**Which biaxial strain in the (0001) plane brings the density of W4Se3S5 (P3m1) to a set value**

At which biaxial strain in the (0001) plane does W4Se3S5 (P3m1) have a density of 8.786 g/cm³, within 0.010 g/cm³? To find out, we run PBE+D3(BJ) calculations in VASP 6.6.1 at several settings. Calculations are available only at -1.5, -1, -0.5 and 0 %, so the answer has to be chosen from among these settings.

A first calculation at −1 % yields 8.713 g/cm³.

As the value we have is too low, we use the fact that stretching a crystal usually lowers its density to decide where to go next. This points to −1.5 %, for which the calculation gives 8.786 g/cm³. This meets the target of 8.786 g/cm³: at −1.5 % the result is 8.786 g/cm³, after two runs in all.